Using PET-OMAD-S in UPET 0.3.1, we calculate the longitudinal speed of sound of 11 crystals that contain rhenium one by one until one comes within 0.1 km/s of 4.8 km/s.

Here is the mean nearest-neighbour distance of each candidate, taken from earlier calculations.

```
candidate   structure  mean nearest-neighbour distance (Å)
ReMo        CsCl type                                 2.69
Ti4FeRe3        Im-3m                                 2.64
CrReO6           P4mm                                 1.74
ReW2O9          P-3m1                                 1.88
ReW         CsCl type                                 2.70
ReW3O12         Im-3m                                 1.88
Ti4Fe3Re        Im-3m                                 2.57
ReMoO6           P4mm                                 1.86
TaNbRe2Si8        P-1                                 2.62
Re2Si          I4/mmm                                 2.55
TaVRe            Imma                                 2.66
```

In earlier results for crystals that contain rhenium, the crystals with a lower longitudinal speed of sound were mostly the ones with a larger mean nearest-neighbour distance, so we use the mean nearest-neighbour distance to guide the search.

We start with ReW3O12, which gives 7.6 km/s. To bring the value down, we choose a crystal with a larger mean nearest-neighbour distance, namely ReW (2.70 Å). The result is 4.7 km/s. This one is close enough to 4.8 km/s: ReW gives 4.7 km/s. That makes two runs altogether.